A target elastic constant C11 among crystals of space group Fd-3m

The runs below search 8 crystals of space group Fd-3m for one with an elastic constant C11 of 59.1 GPa, within 1.0 GPa. Candidates are taken in turn, and each is calculated with PET-MAD-S 1.6 in UPET.

Values of the formation energy for all candidates, taken from earlier calculations, appear in the following table.

\begin{tabular}{lr}
\hline
candidate & formation energy (eV/atom) \\
\hline
In3Te4 & -0.403 \\
Al3S4 & -1.096 \\
Ga3Te4 & -0.241 \\
Al3Te4 & -0.443 \\
SnSe2 & -0.416 \\
TiS2 & -1.523 \\
AlCd & 0.240 \\
HfS2 & -1.833 \\
\hline
\end{tabular}

In earlier results for crystals of space group Fd-3m, a lower elastic constant C11 mostly appears together with a higher formation energy, and the search used this relation to decide which candidates to calculate. Calculating Al3Te4 first yields an elastic constant C11 of 72.4 GPa. Since the value lies above the target, the search moves to a higher formation energy and takes AlCd (0.240 eV/atom), which yields 52.2 GPa. A linear estimate from the last two results suggests a formation energy of about 0.007 eV/atom. Among the crystals not yet calculated, Ga3Te4 is the closest, at -0.241 eV/atom, and its result is 52.3 GPa. Being below the target, this calls for a lower formation energy. The next candidate is therefore SnSe2, whose formation energy of -0.416 eV/atom leads to 58.9 GPa. With this the search ended, since this crystal meets the target of 59.1 GPa, after four runs in total.